The task is to find, among 14 crystals that contain phosphorus, one whose density is 4.7 g/cm³ within 0.1 g/cm³. Calculations use PBEsol in the unnamed plane-wave code, one crystal at a time.

Already available for all candidates is the mean atomic mass:

| candidate | structure | mean atomic mass (u) |
|---|---|---|
| Al2GaP3 | P3m1 | 36.1 |
| Al6AsP5 | P3m1 | 32.6 |
| AlGa3SbAsP2 | Aem2 | 61.8 |
| AlGaInBP4 | Pm | 43.3 |
| MgCdPb2P4 | I-4 | 84.4 |
| LiVP3HO10 | C2 | 19.5 |
| MnRhB2P2 | Pm | 40.2 |
| ScP | rock salt | 38.0 |
| AlGa3P4 | R3m | 45.0 |
| LiPbP | P4_2/mmc | 81.7 |
| IrP3 | Im-3 | 71.3 |
| Ga5As2PN2 | R3m | 55.7 |
| Na4Fe4As3P | Pmm2 | 47.6 |
| B6Sb5P | P31m | 58.7 |

Earlier results for crystals that contain phosphorus show that those with a higher mean atomic mass mostly have a higher density. This guides the choice here.

For Ga5As2PN2, the first candidate, the result is 5.3 g/cm³.

Too high. Next comes Na4Fe4As3P, with a lower mean atomic mass of 47.6 u, giving 4.7 g/cm³.

This is the crystal that was sought, and the search ends.